At which biaxial strain in the (0001) plane does the in-plane stress of MgZn2SeS2 (P3m1) reach 1.72 GPa, within 0.30 GPa? We answer this with revPBE calculations in GPAW 26.7.0. The workflow accepts only -3, -1.5, +1.5 and +3 % as settings, so the answer has to come from this list.

We begin with -1.5 %, which gives -1.81 GPa. So far the result is too low. We know that more stretching needs more tensile stress, so the next run uses +3 % and gives 3.15 GPa. Fitting a straight line to the last two runs puts the target near +1.7 %. We take +1.5 %, the closest setting, which yields 1.65 GPa. That is within the tolerance, so no further runs are needed.